# Screening crystals that contain calcium for a specified formation energy

To find a crystal with a formation energy of -1.81 eV/atom, within 0.09 eV/atom, among 12 crystals that contain calcium, the candidates are calculated successively with PBE in GPAW 26.7.0.

For each candidate, the mean nearest-neighbour distance has been determined in earlier calculations. These values are collected below.

```
candidate           mean nearest-neighbour distance (Å)
CaGe2 (CdI2 type)                                 2.733
BaCaTa2O6 (I-42m)                                 2.185
CaTa2PbO6 (I-42m)                                 2.158
CaCuSeO (Pmmm)                                    2.309
RbCa4AsO3 (P-6m2)                                 2.399
CaMgF4 (Pmn2_1)                                   2.120
CaIn2Se4 (I-42m)                                  2.666
CaCoO2 (P4/mmm)                                   2.057
CaPt5 (P6/mmm)                                    2.768
CaCd2Sb2 (P-3m1)                                  2.975
CaLa2Ti (P-3m1)                                   3.322
SrCaCu2O4 (P4/mmm)                                2.117
```

Previous results for crystals that contain calcium indicate that the formation energy is mostly higher where the mean nearest-neighbour distance is larger. This relation informs the selection.

The first calculation, for CaGe2, gives a formation energy of -0.46 eV/atom. This result is too high, so a crystal with a smaller mean nearest-neighbour distance is taken next: CaCuSeO, with a mean nearest-neighbour distance of 2.309 Å. It gives -1.01 eV/atom. The result lies above the target. A candidate with a smaller mean nearest-neighbour distance is therefore selected, namely CaCoO2, at 2.057 Å, and its calculation yields -1.83 eV/atom. After three runs, CaCoO2 is found to meet the target, with -1.83 eV/atom.